Calculations with PBE in Quantum ESPRESSO 7.5 are used to determine the biaxial strain in the (0001) plane at which the minimum optical phonon frequency of LuSi2 (P6/mmm) comes to 146 cm⁻¹, within a tolerance of 1 cm⁻¹. For this question we are restricted to runs at 0, +0.5, +1 and +1.5 %.

The first run, at +0.5 %, gives 144 cm⁻¹. So far the value is below the target. To learn which way to go, we make a second run at +1 %, and it returns 149 cm⁻¹. In the end, no setting qualifies. The target of 146 cm⁻¹ falls between the results for the adjacent settings +0.5 % and +1 %, and both lie outside the tolerance. The closest result belongs to +0.5 %, namely 144 cm⁻¹, and linear interpolation between the two indicates that the target would be met at about +0.70 %.